Calculations with optB86b-vdW in VASP determine at which biaxial strain in its plane the mean nearest-neighbour distance of GaInS2 (single layer) reaches 2.436 Å within 0.001 Å. Runs exist for -1, -0.5, 0, +0.5 and +1 % and for no other setting.

At 0 %, the first run yields 2.446 Å. Because stretching a crystal usually moves its atoms apart, a value that is too high calls for -0.5 %. This gives 2.441 Å. A linear estimate from the last two runs puts the target at about -1.00 %. The nearest setting available is -1 %, which gives 2.436 Å. This meets the target within tolerance, which ends the search.